The task is to find, among 10 crystals that contain copper, one whose density is 6.95 g/cm³ to within 0.20 g/cm³. Each candidate is calculated in turn with r2SCAN in GPAW. To guide the search, we use the mean atomic mass of each candidate, which is already available:

```
candidate     structure  mean atomic mass (u)
NiCu5              C2/m                    63
FeCu2          fluorite                    61
AlCuF4            P-43m                    28
Cu3Ir        Cu3Au type                    96
Cu2SnO4           I-42m                    44
MgCuO2           P2_1/m                    30
Cd2Cu2N          P4/mmm                    73
KCuTe            P4/nmm                    77
Cu2Se      antifluorite                    69
GaCuHg2S4          Aem2                    83
```

We can be guided by a trend seen before in crystals that contain copper: those with a higher mean atomic mass mostly have a higher density.

1. A calculation for Cd2Cu2N comes first and yields 7.80 g/cm³.
2. Since the value is too high, we look for a lower mean atomic mass. NiCu5, at 63 u, gives 9.19 g/cm³.
3. The value for NiCu5 is further from the target than before. This shows that the mean atomic mass alone does not fix the result, and the search continues. We are above the target, so we move to Cu2SnO4, with a lower mean atomic mass of 44 u. Its result is 5.98 g/cm³.
4. The result is below the target. The next candidate should have a higher mean atomic mass, so we take FeCu2 (61 u) and obtain 7.07 g/cm³.

This crystal meets the requirement, and we stop here after four runs.